Which biaxial strain in the (0001) plane gives GaInSb2 (R3m) a band gap of 0.61 eV, within 0.02 eV? This is found by calculation, with PBE0 in VASP. Relaxation of the structures was done first, with PBE. No setting other than -2.4, -1.6, -0.8 and 0 % can be run.

A first run is made at 0 %. It gives 0.28 eV. Since the first run sat at the edge of the available settings and its value was too low, the remaining settings all lie on one side. Of these, -1.6 % is tried next and gives 0.65 eV. The results at -1.6 % and 0 % bracket the target. At -0.8 %, between them, the value is 0.61 eV. The result is within the tolerance. The search is complete after three runs.